The question is which biaxial strain in the (100) plane brings the density of Cu3Ag3Sn2 (Pmm2) to 9.977 g/cm³, within 0.010 g/cm³. Calculations with LDA in the unnamed plane-wave code answer it. Runs are possible only at -1.5, -0.75, 0, +0.75 and +1.5 %.

At 0 %, the first result is 10.026 g/cm³. The value so far is too high. It is known that stretching a crystal usually lowers its density. This points to +1.5 %. The run there gave 9.925 g/cm³. A straight line through the last two results points to roughly +0.73 %. The next run uses +0.75 %, the nearest setting. It yields 9.974 g/cm³. This is close enough to 9.977 g/cm³. The search is complete.